Which of 9 crystals that contain zinc has a minimum direct gap of 4.113 eV, within 0.100 eV? This was determined by calculating the minimum direct gap of one candidate at a time in VASP with r2SCAN+rVV10. All structures were relaxed with r2SCAN before these calculations were carried out. The mean atomic mass is already known for every candidate and is listed below.

| candidate | mean atomic mass (u) |
|---|---|
| Zn4PbTe4Se (R3m) | 105.8 |
| ZnSiO3 (Imm2) | 28.3 |
| ZnAl4CdSe8 (C2) | 65.5 |
| ZnCdSiGeO6 (R3) | 37.4 |
| ZnS (R3m) | 48.7 |
| ZnSiN2 (Pna2_1) | 30.4 |
| ZnAg2SnS4 (I-4) | 66.0 |
| ZnSnO3 (R32) | 46.4 |
| ZnAlGaO4 (Imma) | 32.3 |

Previous results on crystals that contain zinc were used as a guide. For these, a higher mean atomic mass has mostly been accompanied by a smaller minimum direct gap. Starting with Zn4PbTe4Se, a value of 0.989 eV is found. The value is too low. A candidate with a lower mean atomic mass, ZnSnO3 at 46.4 u, was calculated next and yields 1.862 eV. This is too low, so a crystal with a lower mean atomic mass is taken next: ZnSiN2, with a mean atomic mass of 30.4 u. It gives 4.154 eV. This crystal is thus the one that was sought, found after three runs.